Finding the shear strain between [0001] and [1-100] that gives NbCo6Si3Ge3 (P6mm) the wanted mean nearest-neighbour distance

The question is at which shear strain between [0001] and [1-100] the mean nearest-neighbour distance of NbCo6Si3Ge3 (P6mm) reaches 2.343 Å, within 0.001 Å. We answer it with MACE-MPA-0 calculations in MACE. Runs exist for 0, +1.5, +3 and +4.5 %. Those are the only settings we can pick from.

At 0 %, the first calculation comes out at 2.371 Å. So the opening run was at the edge of the range, and it gave too high a value. There is no room to go further out, which means every remaining candidate is on one side. We take +3 % next and get 2.352 Å. If we draw a straight line through the last two runs, it reaches the target at about +4.4 %. The nearest setting we can use is +4.5 %, and that gives 2.343 Å. Since this is within the tolerance of the target value, there is no need for another run.